I wanted one of 15 crystals of space group Imm2 with a band gap of 1.030 eV, within 0.090 eV. The candidates were calculated one by one with rSCAN in GPAW 26.7.0. Structural relaxation was done separately, with PBEsol, before any of these values were calculated.

For each candidate, the mean atomic mass is already available:

```
candidate  mean atomic mass (u)
Si3Sn2C                    55.6
Cd2HgSeS2                  94.8
Al2GaP3                    36.1
AlGaTlP3                   65.7
AlGaInAs3                  72.7
Al3As2P                    43.6
Ga3As2P                    65.0
Nb2AsP                     72.9
AlGa2As3                   65.2
SiC                        20.0
AlGaInP3                   50.7
In3As2P                    87.5
CsRbO2                     62.6
In2WB2                     87.0
SrTi2PbO6                  48.7
```

The earlier results for crystals of space group Imm2 point to a trend: a higher mean atomic mass mostly goes along with a smaller band gap. That's what guides the choice here.

1. The first calculation is for AlGaTlP3. It gives 1.301 eV.
2. Since the result is above the target, I picked a crystal with a higher mean atomic mass, AlGaInAs3 with 72.7 u, and got 0.973 eV.

This one meets the target of 1.030 eV, so the search ends here after two runs.